# Finding the pressure that gives Ba2HfTiO6 (P4mm) a chosen band gap

For Ba2HfTiO6 (P4mm), we look for the pressure that gives a band gap of 4.731 eV (within 0.010 eV). Calculations with PBE0 in Quantum ESPRESSO will tell us. Before these calculations, each structure was relaxed with r2SCAN. The available settings are 0, 5, 10 and 20 GPa. No values in between can be computed here.

We start at 0 GPa. The result is 4.678 eV.

We started at the extreme setting. The value was too low. So we can only move in one direction, and 5 GPa comes next. It gives 4.735 eV. That is within the tolerance, so the search ends.